In this exercise we ask at which strain along [100] under uniaxial stress the transverse strain of TiS3 (P2_1/m) reaches 0.10 %, within 0.02 %. We answer it with LDA calculations in VASP. Only the settings -2.4, -1.2, +1.2 and +2.4 % are open to us, so we work with these.

Run one is at +2.4 % and yields -0.28 %.

The value so far is too low. Since a crystal that is stretched in one direction usually shrinks across it, the next setting should be -1.2 %. It gives 0.11 %. That is close enough to the target of 0.10 %, and we can stop.